AgBr (zinc blende): setting the maximum zone-centre vibration frequency by adjusting the share of Ag replaced by Cu

To find the share of Ag replaced by Cu at which AgBr (zinc blende) has a maximum zone-centre vibration frequency of 150 cm⁻¹ (within 1 cm⁻¹), I did a series of PBE runs with VASP. Bear in mind that the only settings available for runs are 0, 25, 50, 75 and 100 %.

Starting at 0 %, I obtained 123 cm⁻¹. The first run used a setting at one end of the range, and its result was too low. That leaves only the settings on one side, so I tried 50 % next, which gave 141 cm⁻¹. A straight line through the last two runs reaches the target at about 75 %. The nearest available setting is 75 %, which gave 148 cm⁻¹. The change was in the right direction, only too small. The next run, further on at 100 %, gave 151 cm⁻¹. That falls within the tolerance, so no further runs were needed.

In case it's useful, here is the full set of runs, in the order they were done.

| share replaced (%) | max. vibration at Γ (cm⁻¹) |
|---|---|
| 0 | 123 |
| 50 | 141 |
| 75 | 148 |
| 100 | 151 |